**A target minimum direct gap among crystals of two elements**

Here we have 12 crystals of two elements, and we want the one whose minimum direct gap is 0.766 eV, give or take 0.100 eV. The minimum direct gap of each candidate gets calculated with r2SCAN in the unnamed plane-wave code, one after the other.

Earlier calculations have the volume per atom for all the candidates, listed below.

```
candidate   structure  volume per atom (Å³)
SiSn         wurtzite                  27.2
Mg3P2            Ia-3                  21.7
BaSb            P-6m2                  43.7
Mg3As2          P-3m1                  21.2
TeO2       P2_12_12_1                  15.8
ZrO2         P4_2/mnm                  12.9
Y2O3            P-3m1                  13.5
Ta2O5            Cmmm                  13.8
Lu2O3             R3m                  14.2
Lu2Se3           Immm                  27.3
Ga2Te3           Imm2                  32.3
In6S7          P2_1/m                  23.4
```

Because earlier results for crystals of two elements show a larger volume per atom mostly paired with a smaller minimum direct gap, the volume per atom guides which candidate to try. Our first calculation is for Lu2O3, which comes to 3.199 eV. That is too high, so a crystal with a larger volume per atom comes next: Lu2Se3, with a volume per atom of 27.3 Å³. It gives 2.205 eV. The result exceeds the target, and the search turns to a larger volume per atom. The choice is Ga2Te3, at 32.3 Å³, which yields 0.772 eV. That matches 0.766 eV, so the search ends here after three runs.